**Finding a target band gap among crystals of three elements**

This section looks for a band gap of 3.977 eV, within 0.300 eV, among 15 crystals of three elements. We compute the band gap of each candidate separately, with HSE06@PBE in GPAW. The geometries come from an earlier relaxation with PBEsol. We already know the mean atomic mass of every candidate. The values are listed here.

| candidate | mean atomic mass (u) |
|---|---|
| Si3GeO8 (P-4) | 23.74 |
| WGe2O5 (C2/m) | 51.14 |
| ZnBeO2 (C2/m) | 26.60 |
| Zr3HfSe8 (Amm2) | 90.33 |
| AlB2As3 (Imm2) | 45.56 |
| ZnIn2Se4 (I-42m) | 87.27 |
| CdSnS2 (R-3m) | 73.81 |
| Ga3SbP2 (Imm2) | 65.48 |
| Cd4Te3Se (Pm) | 113.93 |
| SiP2O7 (P6_3/m) | 20.20 |
| Ag2SiF6 (Fm-3m) | 39.76 |
| Al4GaAs5 (I-4) | 55.23 |
| NaMgF3 (Pnma) | 20.86 |
| CsLuS2 (R-3m) | 93.00 |
| Si2SnC3 (P3m1) | 35.15 |

The choice follows a trend seen in earlier results for crystals of three elements. Those with a higher mean atomic mass mostly have a smaller band gap. AlB2As3 is calculated first. It gives 1.128 eV. The value falls short of the target. A lower mean atomic mass is called for. NaMgF3 has 20.86 u and gives 9.236 eV. A linear estimate from the last two results points to a mean atomic mass near 36.88 u. The closest remaining candidate is Si2SnC3 (35.15 u). Its result is 1.557 eV. The last two results suggest, on a straight line, a mean atomic mass of about 30.65 u. So ZnBeO2 comes next, with 26.60 u. It gives 4.040 eV. This meets the target of 3.977 eV, so the search ends here.